Finding the biaxial strain in the (001) plane that gives NbP (I4_1md) the wanted mean nearest-neighbour distance

The task is to find the biaxial strain in the (001) plane at which the mean nearest-neighbour distance of NbP (I4_1md) reaches 2.486 Å, within 0.002 Å. We answer this with PBEsol calculations in VASP. Calculations are limited to this set: -3, -2, -1 and 0 %.

Our starting point is 0 %, with a result of 2.517 Å. We know that stretching a crystal usually moves its atoms apart. With the current value too high, that points towards -1 %, and the run there gives 2.510 Å. Since the last step went the right way without reaching the target, we try -2 %, further on, which gives 2.497 Å. The linear estimate from the last two runs is about -2.8 %. At -3 %, the nearest available setting, we get 2.485 Å. That falls within the tolerance, so the search is finished.